The electron affinity should be 4.481 eV, within 0.200 eV. Candidates: 11 films that contain oxygen, calculated in turn with LDA in CP2K. All geometries come from a prior relaxation with PBE.

The candidates and their band gaps, as found in earlier calculations, are as follows.

| candidate | crystal structure | film | band gap (eV) |
|---|---|---|---|
| ZnO(10-10) | wurtzite | 11.4 Å | 0.88 |
| ScZnInO4(11-20) | R3m | 5.2 Å | 1.52 |
| Cs6IClO2(11-20) | P-6m2 | 16.2 Å | 1.00 |
| YAlO3(11-20) | R-3c | 8.0 Å | 3.74 |
| MgZn2O3(010) | – | 15 Å, Zn at the surface | 1.44 |
| LaOF(110) | half-Heusler | 6.1 Å | 3.49 |
| Ag2O3(010) | Fdd2 | 9.7 Å | 0.16 |
| ScInCdO4(11-20) | R3m | 8.7 Å | 1.30 |
| Cu3AgO2(0001) | R-3m | 9.4 Å | 0.85 |
| Zn3CdO4(11-20) | P3m1 | 5.0 Å | 1.26 |
| AlIn2Cu3O6(010) | C2/m | 4.8 Å | 0.22 |

For films that contain oxygen, earlier results link band gap and electron affinity: where the band gap is larger, the electron affinity is mostly smaller. This sets the order of the search.

First candidate: Cs6IClO2(11-20), electron affinity 1.412 eV.

Below target. Next is Ag2O3(010), with a smaller band gap of 0.16 eV: 6.910 eV.

Drawing a straight line through the last two results gives about 0.53 eV for the band gap. Of those left, AlIn2Cu3O6(010) (0.22 eV) is nearest: 4.495 eV.

This crystal matches the target within the tolerance, which ends the search after three runs.